The aim here is to find the biaxial strain in the (0001) plane at which the minimum direct gap of SiSn (P6_3mc) reaches 0.94 eV, within 0.01 eV. This is done with calculations using HSE06 in the unnamed code. No settings other than -1.5, -1, -0.5 and 0 % can be used in the calculations.

The search starts at -0.5 %, where the result is 1.01 eV. The result lies above the target, but with only one run it is not clear which way to move. A second run at -1.5 % gives 1.18 eV. The last two results suggest, using a straight line, that the target lies at about -0.09 %. The run at 0 %, the nearest available setting, gives 0.94 eV. The result is within the tolerance, so the search is complete after three runs.